# Searching among crystals with the spinel structure for a given formation energy

The search concerns 15 crystals with the spinel structure. The aim is to find one with a formation energy of −0.83 eV/atom ± 0.08 eV/atom, calculating the candidates one at a time with r2SCAN in the unnamed plane-wave code.

The candidates and their known mean atomic masses are listed here.

```
candidate  mean atomic mass (u)
ZnGa2O4                   38.40
Sc2ZnO4                   31.33
Co2NiTe4                  98.14
In2NiO4                   50.33
Co2NiO4                   34.37
CaIn2O4                   47.67
MgIn2S4                   54.60
In2CuO4                   51.03
AlPt2O4                   68.73
Zn2SiO4                   31.83
Cr2FeO4                   31.98
Na2WO4                    41.97
Ti2CuS4                   41.07
MgIn2O4                   45.42
Co2NiSe4                  70.35
```

Among crystals with the spinel structure, a higher mean atomic mass has mostly gone with a higher formation energy in earlier results. The choice of candidates follows this.

Starting with Na2WO4, the result is −2.34 eV/atom.

To raise the value, a candidate with a higher mean atomic mass is taken: AlPt2O4, at 68.73 u. The result is −0.80 eV/atom.

This crystal is the one sought, and the search ends.